We look for a crystal with a volume per atom of 24.5 Å³, within 0.8 Å³. There are 12 crystals of space group Cmmm that contain fluorine to choose from. Each candidate is calculated on its own, with SevenNet-0 in SevenNet 0.13.0.

For every candidate, the mean atomic mass is known in advance. Here it is.

```
candidate  mean atomic mass (u)
Na2PrTe2F                    77
Cs4HBr2F                     89
Cu2AgF4                      44
Sb3O7F                       45
MgZnF4                       28
Na2YS2F                      36
Na2YSe2F                     52
K2BiSbF12                    40
CdCoF4                       41
Na2YTe2F                     68
LiNiF4                       24
CoNiF4                       32
```

This rule holds for crystals of space group Cmmm that contain fluorine in earlier results: if the mean atomic mass is higher, the volume per atom is mostly larger too. It guides the search.

1. We start with MgZnF4. Its volume per atom comes out as 11.8 Å³.
2. The value is below the target. So the next crystal should have a higher mean atomic mass. Na2YSe2F has 52 u, and it gives 24.3 Å³.

For Na2YSe2F we get 24.3 Å³. This is close enough to 24.5 Å³, so we stop here.